**Finding the pressure that gives Sr2TiNbO6 (P4/mmm) a target lattice parameter c**

This entry searches for the pressure at which Sr2TiNbO6 (P4/mmm) has a lattice parameter c of 7.998 Å, within 0.006 Å. All runs use PBE in Quantum ESPRESSO. Runs are available only at 0, 2, 4 and 8 GPa.

The first run is at 8 GPa. It gives 7.880 Å. The value so far is too low. Since pressure usually shortens the lattice parameters, the next setting is 4 GPa. It gives 7.935 Å. The last two runs, joined by a straight line, point to about -0.6 GPa. The closest available setting is 0 GPa, which gives 7.996 Å. This is within the tolerance. The search ends.

Runs, in the order made:

| pressure (GPa) | c (Å) |
|---|---|
| 8 | 7.880 |
| 4 | 7.935 |
| 0 | 7.996 |